Using GPAW with r2SCAN, we locate the biaxial strain in the (0001) plane at which SiSn7 (P3m1) reaches a volume per atom of 32.333 Å³ to within 0.080 Å³. The available settings are limited to -1.5, -0.75, 0, +0.75 and +1.5 %.

The first run, at 0 %, gives 33.074 Å³.

We know that stretching a crystal usually gives it more volume. As the present value is too high, the search continues with -1.5 % and obtains 32.298 Å³. This value is within the tolerance, which ends the search.